The search covers 8 crystals of three elements and looks for a bulk modulus of 36 GPa within 9 GPa. Each candidate is calculated in turn with PET-MAD-S 1.6 in UPET.

The table lists the volume per atom for each candidate, taken from earlier calculations.

| candidate | volume per atom (Å³) |
|---|---|
| Ta3NbC4 (P4/mmm) | 11.2 |
| TaV3B4 (Cm) | 9.6 |
| HfNbN2 (P4/mmm) | 11.2 |
| Ta2AlC (R-3m) | 14.3 |
| Rb4ZnP2 (R-3m) | 38.3 |
| Si9Ge2C (P3m1) | 19.0 |
| Ca4SnBi (P4mm) | 33.2 |
| LaGa3Ag (I-4m2) | 20.3 |

Among crystals of three elements, earlier results show that a larger volume per atom mostly goes with a lower bulk modulus. This guides the choice of candidates.

The first candidate is Si9Ge2C, with a bulk modulus of 92 GPa. To lower the result, LaGa3Ag is tried, with a larger volume per atom of 20.3 Å³. It gives 76 GPa. Since the value is too high, the next candidate is Ca4SnBi, whose volume per atom is larger (33.2 Å³). Result: 30 GPa. This crystal is the match, found after three runs.